**Finding a target maximum zone-centre phonon frequency without LO shift among crystals that contain lanthanum**

Sought here is a crystal among 11 crystals that contain lanthanum with a maximum zone-centre phonon frequency without LO shift of 230.69 cm⁻¹, within 20.00 cm⁻¹. Values come from PET-OMat-S in UPET, one candidate at a time.

Listed below: the known mean atomic mass of all candidates.

| candidate | structure | mean atomic mass (u) |
|---|---|---|
| LaCoPdSi2 | I-4m2 | 72 |
| LaHf3Bi5 | P-62m | 191 |
| LaAl2BiO6 | R32 | 50 |
| La2Ir2I | P6_3/mmc | 158 |
| LaAl2BiO6 | I-42m | 50 |
| La2Ga5In5Pt | I-4m2 | 107 |
| LaTi2PbO6 | R32 | 54 |
| LaMg2Co9 | R-3m | 60 |
| LiLaCdSb2 | Pmmm | 100 |
| LaLuFe4 | F-43m | 90 |
| La2Al3Ga3Pd4 | P6/mmm | 83 |

Earlier results for crystals that contain lanthanum show that those with a higher mean atomic mass mostly have a lower maximum zone-centre phonon frequency without LO shift. This guides the choice.

For La2Al3Ga3Pd4, the first candidate, the maximum zone-centre phonon frequency without LO shift is 394.35 cm⁻¹. Above target, so the search moves to a higher mean atomic mass: La2Ga5In5Pt at 107 u gives 222.80 cm⁻¹. This is the crystal that was looked for. It meets 230.69 cm⁻¹, and the search needed two runs.